The Fermi velocity of crystals that contain cadmium and the search for a target value

We searched 11 crystals that contain cadmium for one with a Fermi velocity of 4.9 ×10⁵ m/s, within 0.4 ×10⁵ m/s. Each candidate was calculated in turn with LAK in VASP. The crystal structures had been relaxed beforehand with PBE.

The mean atomic mass of each candidate is known and given in the table.

```
candidate    structure  mean atomic mass (u)
CdAs         rock salt                  93.7
Cd2AgAu        Heusler                 132.4
YMgCdAu          F-43m                 105.6
Cd2Bi           P6/mmm                 144.6
InCd         CsCl type                 113.6
InCd           WC type                 113.6
CdAs         NiAs type                  93.7
MnCdNiAg          P4mm                  83.5
CdAs          wurtzite                  93.7
InCd              R-3m                 113.6
CdAs       zinc blende                  93.7
```

For crystals that contain cadmium, earlier results show that the Fermi velocity is mostly higher where the mean atomic mass is higher. The search made use of this.

We began with Cd2Bi, which gives 9.5 ×10⁵ m/s. The value is too high. The next candidate, Cd2AgAu, has a lower mean atomic mass of 132.4 u and gives 14.8 ×10⁵ m/s. With Cd2AgAu, the value moved away from the target. The mean atomic mass is therefore not all that matters, and we continued the search. To lower the result, we chose CdAs (rock salt), whose mean atomic mass is lower (93.7 u). This gives 8.4 ×10⁵ m/s. The result exceeds the target. MnCdNiAg, with its lower mean atomic mass of 83.5 u, gives 4.8 ×10⁵ m/s. The target is met by MnCdNiAg, at 4.8 ×10⁵ m/s.